At which share of P replaced by Te does the lattice parameter c of Na3AlP2 (Ibam) reach 6.01 Å, within 0.01 Å? This was determined by r2SCAN calculations in GPAW. Only the following settings can be computed: 0, 6.25, 12.5 and 25 %.

Starting at 12.5 %, the calculation returns 6.13 Å. Being above the target, the first value does not by itself indicate how to proceed, so 25 % is tried next and gives 6.23 Å. As the previous step moved away from the target, the search turns to 6.25 %, on the opposite side. The result is 6.06 Å. Fitting a straight line to the two most recent points suggests about 0.7 %. The closest setting that can be used is 0 %, where the result is 6.01 Å. The tolerance is satisfied with this run, which concludes the search after four runs.